The aim is to find, among 13 crystals that contain carbon, one with a density of 3.9 g/cm³ (tolerance 0.4 g/cm³). Candidates are calculated one by one using PBE in VASP 6.6.1.

The table below gives the known mean atomic mass for every candidate.

| candidate | mean atomic mass (u) |
|---|---|
| HfTi4C2N3 (Imm2) | 44 |
| Zr6PC2N (R3) | 62 |
| W2C (P-31m) | 127 |
| NaSr2CBr (P4mm) | 58 |
| CaFeCO2 (P4/mmm) | 28 |
| Hf3CN2 (C2/m) | 96 |
| Ge2Sn3C9 (R3m) | 44 |
| TiTaAlC (R3m) | 67 |
| TaSiC2 (Pm) | 58 |
| HfTiC2 (Cmmm) | 63 |
| Ti2C (R-3m) | 36 |
| MoGeSnC (P3m1) | 75 |
| VTlSnC (P3m1) | 97 |

Among crystals that contain carbon, a higher mean atomic mass has mostly gone with a higher density in earlier results. The search used this as a guide.

First candidate: Hf3CN2, 13.3 g/cm³.

Too high. Moving to a lower mean atomic mass, the search takes Ti2C, at 36 u, which returns 4.5 g/cm³.

Draw a straight line through the last two results. It reaches the target near a mean atomic mass of 32 u. The closest remaining candidate is CaFeCO2 (28 u), and it gives 4.1 g/cm³.

As this is close enough to the target of 3.9 g/cm³, no further crystals were examined.